Which of the crystals that contain lanthanum has the mean nearest-neighbour distance I want?

The task: find among 13 crystals that contain lanthanum one whose mean nearest-neighbour distance is 3.13 Å, within 0.04 Å. I worked through the candidates one at a time with PBE in GPAW.

For every candidate, the mean atomic mass is already known:

| candidate | mean atomic mass (u) |
|---|---|
| Cs2LaYZn2Te6 (C2/m) | 115.8 |
| La2O3 (P-3m1) | 65.2 |
| LaTiSeO2 (P4/mmm) | 59.5 |
| LaCeTeO2 (I4mm) | 87.7 |
| La6GaAs (P4/mmm) | 122.3 |
| Ba2LaTaO6 (C2/m) | 69.1 |
| LaCuO2 (R-3m) | 58.6 |
| LaCo2Ge2 (I4/mmm) | 80.4 |
| La2AlFeSe6 (P4/mmm) | 83.4 |
| La2YAlO6 (P3m1) | 49.0 |
| La2Be3As2P2 (Amm2) | 57.4 |
| CsLaTeSe (Pmm2) | 119.6 |
| KLaHf2O6 (P4/mmm) | 63.1 |

In earlier results for crystals that contain lanthanum, a higher mean atomic mass is mostly paired with a larger mean nearest-neighbour distance. I used that pattern to decide which candidate to try.

The search opens with LaCuO2, whose mean nearest-neighbour distance turns out to be 1.99 Å.

The result is below the target, so I picked La6GaAs, whose mean atomic mass is higher at 122.3 u. It gives 3.45 Å.

A straight line through the last two results puts the target at a mean atomic mass of about 108.3 u. Of the remaining candidates, Cs2LaYZn2Te6 comes nearest (115.8 u), and it gives 2.97 Å.

Drawing a straight line through the last two results, I expect the target near a mean atomic mass of 118.0 u. The closest candidate left is CsLaTeSe, at 119.6 u, which gives 3.12 Å.

This crystal fits the target of 3.13 Å, and I stopped there after four runs.